### Finding the biaxial strain in the (0001) plane at which AuPd (R-3m) reaches a target Fermi velocity

This part of the report searches for the biaxial strain in the (0001) plane that gives AuPd (R-3m) a Fermi velocity of 5.28 ×10⁵ m/s, within 0.01 ×10⁵ m/s, based on calculations with PBEsol in VASP. Only the settings -0.5, 0, +0.5 and +1 % were available for the runs.

Starting at 0 %, the calculation returns 5.17 ×10⁵ m/s.

Since the value is too low and a single run cannot tell which direction to move in, a second run at -0.5 % was needed, and it gives 5.27 ×10⁵ m/s.

This is close enough to the target of 5.28 ×10⁵ m/s, so the search ended after two runs.